Among 8 crystals of space group P-6, a crystal is sought whose volume per atom equals 11.234 Å³, within 0.200 Å³. Each candidate is calculated in turn with optB88-vdW in CP2K. The mean atomic mass is already known for every candidate and is listed below.

```
candidate  mean atomic mass (u)
Ta2VN3                    75.81
GaPt6SiGe                148.99
Ta2NbN3                   82.80
Pt6Si2Ge                 144.36
Ta2RuN3                   84.17
TiTa2N3                   75.30
Si3Ge3N8                  29.59
Ga2Pt6Ge                 153.62
```

Earlier results for crystals of space group P-6 show that those with a higher mean atomic mass mostly have a larger volume per atom, and this guides the choice.

1. The search starts with Ga2Pt6Ge, whose volume per atom is found to be 16.006 Å³.
2. Because the last result is too high, TiTa2N3 is chosen next for its lower mean atomic mass, 75.30 u. It yields 11.151 Å³.

This crystal is therefore the one sought, and the search ends.